Which of these 15 films that contain aluminium has an ionisation energy of 6.8 eV, within 0.1 eV? We calculate the ionisation energy for one candidate at a time, using PBE in CP2K. Before these calculations, the crystal structures had been relaxed with a different method, r2SCAN. Earlier calculations give us the band gap of every candidate, listed here:

```
candidate          crystal structure                     film  band gap (eV)
Al4GaAs5(010)                     Cm                    8.0 Å           1.19
Sc2AlN3(001)                    C2/m                   11.8 Å           0.81
AlGa2As3(100)                   Imm2                    4.0 Å           1.75
AlGaIn3Sb5(11-20)                R3m                    9.0 Å           0.79
Al3AsPN(11-20)                  P3m1                    7.3 Å           1.36
Al7Sb2As5(110)                     –  14 Å, Sb at the surface           0.39
AlP(10-10)                  wurtzite                    6.7 Å           1.98
ScAlIn2N4(010)                    Cm                    8.5 Å           1.19
Al3SbAs2(11-20)                 P3m1                    6.2 Å           0.20
LuScAlN3(010)                   Imm2                    4.5 Å           1.04
Al7As5P2(110)                      –   14 Å, P at the surface           0.87
NbAlO4(010)                     Pbcn                   11.3 Å           2.73
AlGa2InSb4(11-20)                R3m                    8.8 Å           0.76
AlIn2As3(100)                  I-4m2                    6.3 Å           0.37
GaAlAs2(010)                      Cm                   10.0 Å           1.43
```

Earlier results tell us something useful about films that contain aluminium: when the band gap is larger, the ionisation energy is mostly higher as well. This guides which candidate we pick. For Al7As5P2(110), the first one we try, the ionisation energy is 5.4 eV. That is too low, so next we try a crystal with a larger band gap: AlP(10-10), whose band gap is 1.98 eV. It gives 6.0 eV. To bring the value up, we go to a crystal with a larger band gap: NbAlO4(010), at 2.73 eV. This gives 6.8 eV. So this is the crystal we were looking for, and the search stops here after three runs.